Aim: the biaxial strain in the (10-10) plane that brings the density of InP (wurtzite) to 4.62 g/cm³, within 0.01 g/cm³. Method: GFN1-xTB in tblite 0.8.0. My calculations are restricted to the settings -2.4, -1.6, -0.8 and 0 %, so I cannot evaluate any value in between.

My first calculation is at 0 %, with a result of 4.53 g/cm³. So far the value is too low. It is known that stretching a crystal usually lowers its density. I therefore choose -0.8 % as the next setting and obtain 4.57 g/cm³. I estimate the target at about -1.80 % with a straight line through the previous two runs. Running at -1.6 %, the nearest setting, I obtain 4.61 g/cm³. This is within the tolerance, so I stop here.